The aim is to find which of 16 crystals that contain aluminium has a mean nearest-neighbour distance of 1.97 Å, within 0.04 Å. The mean nearest-neighbour distance is calculated for one candidate at a time with MACE-MPA-0 in MACE.

Known values of the mean atomic mass for all candidates are given in the table.

```
candidate,structure,mean atomic mass (u)
AlNO4,I-4,17
CaAl9Pt2,P6/mmm,56
Al5AsP2N2,Cm,30
AlH3,R-3c,8
Al3In3B2N8,P3m1,35
InAlN2,Pmn2_1,42
La2AlBiO6,C2/m,61
AlB3P2N2,Cm,19
RbAlO2,Pna2_1,36
Al5RuW2,P4/mmm,75
AlGa3In2AsP5,Cm,58
Al3Cu2AgO6,C2/m,34
AlGa2InO6,R3,38
Al8NiAgIr2,C222,64
AlGa2Sb2As,F222,81
AlInB2N4,P3m1,27
```

The choice was guided by a trend found in earlier results for crystals that contain aluminium: where the mean atomic mass is higher, the mean nearest-neighbour distance is mostly larger as well.

1. The first candidate is AlGa2Sb2As, with a calculated mean nearest-neighbour distance of 2.74 Å.
2. The value exceeds the target. The next candidate therefore has a lower mean atomic mass: AlGa2InO6, at 38 u, which gives 1.95 Å.

This crystal is therefore the one sought.